### Finding the biaxial strain in the (001) plane at which RbZn4As3 (P4/mmm) reaches a target strain normal to the plane

The question addressed here is which biaxial strain in the (001) plane brings the strain normal to the plane of RbZn4As3 (P4/mmm) to 1.917 %, to within 0.200 %, and it is answered by a series of PET-OMat-S calculations with UPET. Within the present set of calculations, the setting can take only the values -1.5, -0.75, +0.75 and +1.5 %, and values in between are not accessible.

We begin at +0.75 %, where the calculation yields -0.610 %. As the current result is too low and a crystal that is stretched in a plane usually gets thinner across it, the search continues on the side this indicates, with -1.5 %. That run gives 1.895 %. Since this falls inside the tolerance, the search ends, after two runs in total.